The aim is to find the pressure at which AlGaIn2S6 (P-6m2) has a lattice parameter a of 3.8928 Å, to within 0.0030 Å. Calculations were performed with PET-OMAD-S using UPET. Results exist for the settings 0, 1, 2 and 4 GPa only. Intermediate settings were not computed.

A first calculation at 0 GPa gives 3.9497 Å. As pressure usually shortens the lattice parameters, and the value obtained so far was too high, the search continued with 1 GPa. The result was 3.9338 Å. A straight line through the last two runs reaches the target at about 3.6 GPa. The nearest available setting is 4 GPa, which gives 3.8922 Å. With this result the target of 3.8928 Å is met within the tolerance, and the search ends.